The task was to find the pressure that brought the lattice parameter a of CdPbH4 (P4/mmm) to 3.4958 Å, within 0.0080 Å. Each run was a PET-OMAD-S calculation done in UPET 0.3.1. We could only run calculations at 0, 2, 4 and 6 GPa, so we limited the search to these settings.

The first run, at 2 GPa, gave 3.5986 Å. We were too high at this stage. Since pressure usually shortens the lattice parameters, we moved to 6 GPa, on the side that should correct this. That run gave 3.4935 Å. That was close enough, and the search ended here. For reference, interpolation between the runs suggested that exactly 3.4958 Å lay at about 5.91 GPa.